The question addressed here was at which share of Be replaced by Ga the lattice parameter c of TiBe (CsCl type) would equal 5.065 Å to within 0.020 Å. It was answered with r2SCAN calculations in GPAW. The grid of settings comprised 0, 33.3, 66.7 and 100 % only.

A first calculation was made at 66.7 % and gave 5.356 Å. The result exceeded the target. With only one point available, the direction of change was unknown, and a further run at 0 % gave 5.075 Å. This agreed with the target of 5.065 Å within the tolerance, and no more runs were needed after two runs.